## Search among crystals that contain yttrium for a target degree of spin polarisation near the Fermi level

Which of 8 crystals that contain yttrium has a degree of spin polarisation near the Fermi level of 101.25 %, within 2.00 %? The degree of spin polarisation near the Fermi level is calculated with PBEsol in GPAW, one candidate at a time. Structural relaxation was done in advance, with PBE. For each candidate, the mean atomic mass is known in advance. The table lists it.

\begin{tabular}{lrr}
\hline
candidate & structure & mean atomic mass (u) \\
\hline
Y2MnCrO6 & P-6m2 & 38 \\
YFeCu & Imma & 69 \\
YCoPb5 & P4/mmm & 169 \\
YHfFe2Co2 & Imm2 & 83 \\
YTiAl2O6 & P-3m1 & 29 \\
YZrFe2Co2 & Imm2 & 68 \\
YScTi2O6 & P3m1 & 33 \\
YFeAsS & P4/nmm & 63 \\
\hline
\end{tabular}

For crystals that contain yttrium, earlier results link a higher mean atomic mass to a lower degree of spin polarisation near the Fermi level in most cases. Candidates are chosen with this in mind.

1. The first candidate is YZrFe2Co2. Its degree of spin polarisation near the Fermi level comes out as 43.27 %.
2. Too low. A crystal with a lower mean atomic mass is chosen, YTiAl2O6 (29 u), and gives 100.00 %.

With this result inside the tolerance, the crystal is identified and the search is complete after two runs.